Crystals that contain yttrium and the search for a wanted maximum zone-centre phonon frequency without LO shift

We look among 11 crystals that contain yttrium for one whose maximum zone-centre phonon frequency without LO shift equals 519.6 cm⁻¹ to within 20.0 cm⁻¹. Each candidate in turn receives an HSE06 calculation in the unnamed plane-wave code.

The table below lists the bulk modulus for every candidate, taken from earlier calculations.

```json
[
  {"candidate": "Y3MgO (Pm-3m)", "bulk modulus (GPa)": 73.26},
  {"candidate": "YTaN2 (P6_3/mmc)", "bulk modulus (GPa)": 268.07},
  {"candidate": "Y3Zn2Pd (P4/mmm)", "bulk modulus (GPa)": 68.68},
  {"candidate": "Y3Zn2Cu (P4/mmm)", "bulk modulus (GPa)": 63.12},
  {"candidate": "Y2TaP3O (Immm)", "bulk modulus (GPa)": 120.55},
  {"candidate": "Y3ZnN (Pm-3m)", "bulk modulus (GPa)": 85.51},
  {"candidate": "Y3Mg2Al (P-3m1)", "bulk modulus (GPa)": 51.72},
  {"candidate": "Y3CdN (Pm-3m)", "bulk modulus (GPa)": 87.29},
  {"candidate": "Y3AlO (Pm-3m)", "bulk modulus (GPa)": 88.26},
  {"candidate": "YAlCO (P6_3mc)", "bulk modulus (GPa)": 165.01},
  {"candidate": "Y3Mg2Zn (P-3m1)", "bulk modulus (GPa)": 47.93}
]
```

Within crystals that contain yttrium, a crystal with a higher bulk modulus mostly also has a higher maximum zone-centre phonon frequency without LO shift, according to earlier results. The choice of the next candidate rests on this. A first calculation, for Y3ZnN, returns 365.1 cm⁻¹. Since the result falls short of the target, the next candidate has a higher bulk modulus. We take Y2TaP3O (120.55 GPa) and find 522.5 cm⁻¹. The result meets the target of 519.6 cm⁻¹, so this crystal is the one sought.